For HfTiCd2O6 (R3), we search for the biaxial strain in the (0001) plane that gives a volume per atom of 12.062 Å³, within 0.020 Å³, using PBEsol as implemented in Quantum ESPRESSO 7.5. We compute this quantity only at -1, 0, +1 and +2 %.

The search begins at 0 %, which yields 11.900 Å³.

With the current value too low, we turn to +2 %, because stretching a crystal usually gives it more volume. This run yields 12.105 Å³.

Since the results at 0 % and +2 % bracket the target, we choose +1 %, between them, and obtain 12.001 Å³.

No setting meets the tolerance. The target of 12.062 Å³ lies between the results for the neighbouring settings +1 % and +2 %, but neither falls close enough. The closest is +2 %, with 12.105 Å³, and a straight line between the two results reaches the target at about +1.6 %.